# Selection of crystals of space group I-4 by band gap

The target is a band gap of 2.15 eV, with a tolerance of 0.10 eV. The candidates are 16 crystals of space group I-4. The band gap comes from PBEsol calculations in GPAW, one crystal at a time.

Earlier calculations provide these values of the mean nearest-neighbour distance:

| candidate | mean nearest-neighbour distance (Å) |
|---|---|
| Zr5SiN8 | 1.93 |
| YNbGe2O8 | 1.85 |
| Zr2HfSnO8 | 2.03 |
| MgAg2GeSe4 | 2.47 |
| YTaGe2O8 | 1.85 |
| AlPS4 | 2.10 |
| HfC5N8 | 1.39 |
| Ca2WTeO8 | 1.91 |
| WPb2TeO8 | 1.94 |
| ZnIn2Te4 | 2.69 |
| GaAsS4 | 2.21 |
| Al2HgS4 | 2.31 |
| LiZnPSe4 | 2.30 |
| InAsS4 | 2.24 |
| Cu2HgSnSe4 | 2.45 |
| Al4SbAs2P | 2.45 |

Within crystals of space group I-4, the band gap is mostly smaller where the mean nearest-neighbour distance is larger. Earlier results show this trend. It guides which candidate comes next.

Starting with YTaGe2O8 gives 3.34 eV. Above the target. The search turns to GaAsS4, whose mean nearest-neighbour distance is 2.21 Å, a larger value. Its result is 1.47 eV. Linear estimate from the last two results: mean nearest-neighbour distance of about 2.08 Å. Nearest remaining candidate: AlPS4, at 2.10 Å. Result: 2.10 eV. That is close enough to 2.15 eV. This crystal is the one looked for.